For ZnHgS2 (P3m1), we search for the biaxial strain in the (0001) plane that gives a minimum direct gap of 0.352 eV, within 0.005 eV. Each run uses PBE in GPAW 26.7.0 with local orbitals. We take the structures from an earlier relaxation with LDA. Only -1.6, -0.8, 0, +0.8 and +1.6 % are available as settings for the runs.

At 0 %, the first calculation yields 0.314 eV. This is too low, and one run does not show which way to go, so we try +1.6 % next. It gives 0.351 eV. That is close enough to the target of 0.352 eV, and the search ends.